# The biaxial strain in the (0001) plane at which ZnSiO3 (R32) reaches a target mean nearest-neighbour distance

The mean nearest-neighbour distance of ZnSiO3 (R32) is to be brought to 1.872 Å, within 0.001 Å, by adjusting the biaxial strain in the (0001) plane. Each setting is calculated with SevenNet-l3i5 using SevenNet 0.13.0. Calculations are available only at the following settings: -1, 0, +1 and +2 %.

At 0 %, the first run yields 1.859 Å. It is known that stretching a crystal usually moves its atoms apart. With the current value too low, the next run therefore uses +1 % and returns 1.865 Å.

A straight line through the last two runs reaches the target at about +2.2 %. The nearest available setting is +2 %, which gives 1.872 Å. This value is acceptable, being within the tolerance, and the search concludes with three runs in all.